Using LDA in SIESTA, I looked for the pressure that brings the band gap of ScAl3B2N6 (P3m1) to 2.422 eV, to within 0.005 eV. These values were computed on structures that had already been relaxed with PBE. I should say that runs are possible at 0, 4, 8 and 16 GPa and at nothing in between.

The first run was at 0 GPa, with a result of 2.313 eV. The first run was at one end of the available settings, and its result came out too low. That leaves only the settings on one side, so the next run used 8 GPa, which gives 2.376 eV.

A straight line through the last two runs reaches the target at about 13.8 GPa. The nearest setting available is 16 GPa, which gave 2.419 eV. With 2.419 eV at 16 GPa, the target is met. In all, this took three runs.